Problem: determine the biaxial strain in the (0001) plane that gives Al5As3P2 (R3m) a mean nearest-neighbour distance of 2.427 Å ± 0.001 Å. Method: PBE, as run in Quantum ESPRESSO 7.5. Runs can be carried out at -1, -0.5, 0, +0.5 and +1 %, and at no other setting.

We begin at 0 %, which yields 2.422 Å. The value so far is too low. Since stretching a crystal usually moves its atoms apart, the next setting is +1 %, which gives 2.432 Å. From a linear estimate based on the last two runs, the target should be reached at roughly +0.50 %. The nearest available setting is +0.5 %, so the next run is made there. It gives 2.427 Å. This agrees with the target of 2.427 Å to within the tolerance, which ends the search after three runs.